A target change in volume per atom among indium-doped crystals

We seek a crystal among 13 indium-doped crystals with a change in volume per atom of 2.912 %, within 0.200 %. The change in volume per atom is computed for one candidate at a time. The calculations use MACE-MPA-0 in MACE.

Earlier calculations give the distance to the site's neighbours of each candidate. The table lists these values.

```
candidate   crystal structure                                                             defect  mean distance to neighbours (Å)
CuSn2Sb3                   Cc                                         In-doped, cell of 36 atoms                             2.87
Si13Ge3                    Cm                                         In-doped, cell of 32 atoms                             2.54
Ge2SiN4                spinel                                         In-doped, cell of 28 atoms                             2.17
GaBi              zinc blende                                         In-doped, cell of 32 atoms                             2.90
Mg2Cd4SeS5               P3m1                                         In-doped, cell of 36 atoms                             2.61
Sn4TeS7                   R3m                                         In-doped, cell of 24 atoms                             2.66
MgZnSi2O6                  R3                                         In-doped, cell of 40 atoms                             2.13
ZnGa2Se4                  I-4  In-doped, +3% biaxial strain in the (001) plane, cell of 35 atoms                             2.66
CdPtF6                    R-3                                         In-doped, cell of 32 atoms                             2.10
NaSn2                    C2/m                                         In-doped, cell of 24 atoms                             2.97
ZnGa2SiAs4              I-42m                                         In-doped, cell of 40 atoms                             2.63
ZnSiO3                    R3m                                         In-doped, cell of 35 atoms                             2.19
Nb3Ge                   Pm-3n                                         In-doped, cell of 32 atoms                             2.97
```

Earlier results for indium-doped crystals show a pattern. Those with a larger distance to the site's neighbours mostly have a smaller change in volume per atom. This guides the choice. We start with In-doped ZnGa2Se4. The result is 0.689 %. Too low. The next candidate needs a smaller distance to the site's neighbours. We take In-doped ZnSiO3, at 2.19 Å. The result is 2.061 %. The value falls short of the target. We pick a smaller distance to the site's neighbours. In-doped CdPtF6 has 2.10 Å and yields 4.478 %. The last two results define a straight line. It reaches the target at a distance to the site's neighbours of roughly 2.16 Å. The nearest candidate left is In-doped Ge2SiN4, at 2.17 Å, which gives 2.916 %. The result meets 2.912 %. So this crystal is the answer.